**Screening crystals of space group Pm-3m by density**

Which of 12 crystals of space group Pm-3m comes to a density of 2.87 g/cm³, give or take 0.30 g/cm³? To find out, RPBE calculations in VASP are run for one candidate at a time. What is known beforehand is the mean atomic mass of each candidate, as given below.

\begin{tabular}{lr}
\hline
candidate & mean atomic mass (u) \\
\hline
Ti3AlN & 36.9 \\
Hf & 178.5 \\
P & 31.0 \\
Bi & 209.0 \\
Ge & 72.6 \\
Sb & 121.8 \\
Ca & 40.1 \\
Sc & 45.0 \\
B & 10.8 \\
Pb & 207.2 \\
Ga & 69.7 \\
Mo & 96.0 \\
\hline
\end{tabular}

Within crystals of space group Pm-3m, previous results suggest that a higher mean atomic mass usually comes with a higher density, so the mean atomic mass serves as a guide.

The crystal Ti3AlN comes first, and its density turns out to be 4.27 g/cm³. Since the result lies above the target, the next candidate should have a lower mean atomic mass. The crystal B, with 10.8 u, gives 2.64 g/cm³. The result lies within the allowed deviation from the target, and this crystal ends the search.